Search over pressure for Ga2In4Sb3As3 (Amm2). Goal: density = 6.959 g/cm³ within 0.040 g/cm³. Runs: PBE+D4, CP2K. Runs are available only at 0, 1.5, 3, 4.5 and 6 GPa.

Initial setting 6 GPa, result 7.498 g/cm³. Because pressure raises the density, a value that is too high calls for a step toward 3 GPa. Run at 3 GPa: 7.157 g/cm³. From a linear fit to the last two runs, target near 1.3 GPa. Closest setting 1.5 GPa gives 6.964 g/cm³. That meets the tolerance. No further runs needed.